The question is which of 11 sheets that contain aluminium has an electron affinity of 3.064 eV, within 0.100 eV. I calculate the electron affinity for one candidate at a time with PBE in VASP 6.6.1.

From earlier calculations I already have the band gap for every candidate:

| candidate | band gap (eV) |
|---|---|
| LiAlBr4 | 3.188 |
| AlI3 | 2.413 |
| Al2NCl | 2.487 |
| AlB3N4 | 4.074 |
| Al2Ge2S5 | 0.145 |
| AlB2N3 | 3.805 |
| Al4Ga2Se3S3 | 2.099 |
| AlSb | 0.588 |
| LiAlI4 | 1.681 |
| AlP | 2.329 |
| Ga3AlN4 | 2.416 |

For sheets that contain aluminium, earlier results show the band gap and the electron affinity mostly moving in opposite directions: a larger band gap, a smaller electron affinity. I choose the candidates with this in mind.

I begin with AlB2N3 and obtain an electron affinity of 1.622 eV. The value is below the target. I move to AlP, whose band gap is smaller (2.329 eV), and obtain 3.025 eV. The result is close enough to 3.064 eV, so this crystal is my answer.